# Finding the biaxial strain in the (0001) plane that gives LaYO3 (P-3m1) a chosen mean nearest-neighbour distance

Which biaxial strain in the (0001) plane gives LaYO3 (P-3m1) a mean nearest-neighbour distance of 2.3388 Å? A deviation of up to 0.0010 Å is accepted. The mean nearest-neighbour distance is calculated with PBEsol in VASP 6.6.1. Runs are possible only at -3, -1.5, 0, +1.5 and +3 %.

The first run, at 0 %, gives 2.3327 Å.

The value so far is too low. Since stretching a crystal usually moves its atoms apart, the next setting is +1.5 %. It gives 2.3358 Å.

Assuming a straight line through the last two runs, the target falls at about +3.0 %. The nearest setting, +3 %, gives 2.3394 Å.

This meets the target, 2.3388 Å, within the tolerance. The search took three runs.